This record asks which of 9 films that contain zinc has an electron affinity of 3.35 eV, to within 0.05 eV. The electron affinity is calculated for one candidate at a time with PBEsol+D3 in SIESTA 5.4.2. Before these calculations, all geometries had been optimised using PBE.

Earlier calculations give the following values of band gap for the candidates:

```
candidate          crystal structure    film  band gap (eV)
Mg2ZnCdO4(11-20)                P3m1   6.7 Å          1.627
MgZn4SeS4(11-20)                 R3m   3.9 Å          3.412
Zn2CdO3(11-20)                  P3m1   8.4 Å          0.965
MgZnO2(11-20)                   P3m1   8.2 Å          2.125
ZnS(10-10)                    P6_3mc  16.7 Å          2.006
ZnCdO2(11-20)                    R3m   6.9 Å          1.025
Zn3CdO4(11-20)                  P3m1   5.0 Å          1.457
ZnO(10-10)                  wurtzite   5.7 Å          1.556
MgZn3Se2S2(11-20)               P3m1   8.0 Å          2.564
```

Among films that contain zinc, a larger band gap has mostly gone with a smaller electron affinity in earlier results. The search used this as a guide.

Starting with Mg2ZnCdO4(11-20), the calculated electron affinity is 3.88 eV.

To bring the value down, a candidate with a larger band gap is needed. MgZnO2(11-20), whose band gap is 2.125 eV, gives 3.40 eV.

This crystal is therefore the one sought, and the search ends here.